# Biaxial strain in the (001) plane and the band gap of SrO (rock salt)

The target was a band gap of 3.056 eV, within 0.007 eV, for SrO (rock salt), to be reached by choosing the biaxial strain in the (001) plane. The calculations were done with PBEsol in Quantum ESPRESSO 7.5. Only -3, -2, -1 and 0 % were available as settings for the runs.

A first run was made at 0 %, giving 3.205 eV. Because the first run had already used an extreme setting and its value was too high, the search could only move in one direction. The next run used −2 %, which gave 3.109 eV. A straight line through the last two runs reached the target at about −3.1 %. The nearest available setting was −3 %, which gave 3.060 eV. This met the target within the tolerance. In all, three runs were made.